The lattice parameter a of TaNbRu2 (P4mm) as a function of pressure: locating a target value

Using PBEsol in the unnamed plane-wave code, we search for the pressure at which the lattice parameter a of TaNbRu2 (P4mm) equals 2.999 Å, give or take 0.002 Å. Since calculations could be done at 0, 2, 4 and 8 GPa only, the question must be answered among these values.

Starting at 2 GPa, we find 3.022 Å. At present the result is too high. We know that pressure usually shortens the lattice parameters, and this points towards 4 GPa. That setting gives 3.014 Å.

A linear estimate based on the last two results gives about 7.7 GPa. The closest setting available is 8 GPa, and there the result is 2.999 Å. This lies within the tolerance, so 2.999 Å counts as reached after three runs in total.

The following table summarises each run in turn, from first to last.

```
pressure (GPa),a (Å)
2,3.022
4,3.014
8,2.999
```